# Adjusting biaxial strain in the (001) plane to reach a target volume per atom in Mg4Te3S (P-4m2)

The aim is to find the biaxial strain in the (001) plane that brings the volume per atom of Mg4Te3S (P-4m2) to 30.18 Å³, within a tolerance of 0.01 Å³. The calculations are carried out with PBEsol in GPAW 26.7.0. The accessible settings are limited to -0.75, 0, +0.75 and +1.5 %, and the answer is therefore confined to these values.

Starting at +0.75 %, the calculation yielded 30.25 Å³. Given that stretching a crystal usually gives it more volume, a value that is too high indicates on which side the next setting should lie. Accordingly, −0.75 % was chosen and gave 30.09 Å³.

A linear estimate from the last two results places the target near +0.09 %. The run at 0 %, the closest setting available, gave 30.18 Å³. The result agrees with the target of 30.18 Å³ within the tolerance, so no further runs are needed. The search took three runs.